The bulk modulus of crystals that contain germanium and a search for a chosen value

We are looking for a crystal among 15 crystals that contain germanium whose bulk modulus is 218.49 GPa to within 8.00 GPa. The bulk modulus is calculated for one candidate after another, using PBEsol in VASP.

For each candidate, the volume per atom is known from previous calculations. These values are collected here.

| candidate | structure | volume per atom (Å³) |
|---|---|---|
| GeCS4 | I-4 | 19.0 |
| CaGeBH | P3m1 | 13.0 |
| Ti4Ni4Si3Ge | P-43m | 14.1 |
| Zn2GeSnAs4 | I-4 | 23.7 |
| NiRuSiGe | P2_1 | 12.6 |
| Ge2SeS | P4/mmm | 20.3 |
| Si4GePbN8 | F-43m | 9.6 |
| Li2MgGeO4 | C2/m | 8.8 |
| SiGeO4 | I-4 | 15.5 |
| Si2GeC | I-42d | 14.8 |
| ZrSiGeSnO8 | Pm | 10.5 |
| Si5GeSn2 | P-42m | 23.6 |
| SiGeSn2O8 | Pmmm | 10.5 |
| Ge3SeS2 | P-3m1 | 19.8 |
| CaCoNiGe2 | I-4m2 | 15.9 |

To choose among the candidates, we relied on a trend seen in earlier results for crystals that contain germanium: a larger volume per atom mostly goes with a lower bulk modulus. The calculation for NiRuSiGe, the first candidate, gives 202.92 GPa. That lies below the target, so we move to ZrSiGeSnO8, which has a smaller volume per atom of 10.5 Å³. The calculation gives 222.86 GPa. This crystal fulfils the target of 218.49 GPa. It is the one we were looking for, found after two runs.